Finding the strain along [0001] under uniaxial stress that gives InAlN2 (P3m1) a set volume per atom

The task was to find the strain along [0001] under uniaxial stress that brought the volume per atom of InAlN2 (P3m1) to 13.46 Å³, within 0.02 Å³. Calculations were done with MACE-MPA-0 in MACE. Only the settings -3, -1.5, 0, +1.5 and +3 % were accessible to the calculations.

A first run at -1.5 % gave 13.16 Å³. 0 % came next and gave 13.24 Å³. It was chosen because the value had been too low and stretching a crystal usually gives it more volume. Following a straight line through the previous two runs to about +4.1 %, we ran at the nearest setting, +3 %, and obtained 13.45 Å³. It was within the tolerance, so the search stopped there.